### Finding the strain along [110] under uniaxial stress that gives Si4GeC5 (I-4) a chosen mean nearest-neighbour distance

At which strain along [110] under uniaxial stress does the mean nearest-neighbour distance of Si4GeC5 (I-4) reach 1.8739 Å, within 0.0008 Å? Calculations with PET-MAD-S 1.6+D3(BJ) in UPET answer this. Calculations are available only at -3, -2, -1 and 0 %.

Starting at 0 %, the value is 1.8892 Å.

−2 % comes next and gives 1.8793 Å. It was chosen because the value so far is too high and stretching a crystal usually moves its atoms apart.

By a straight line through the last two points the target lies at about −3.1 %. The run at −3 %, nearest to it, gives 1.8741 Å.

This is within the tolerance, so the search ends after three runs.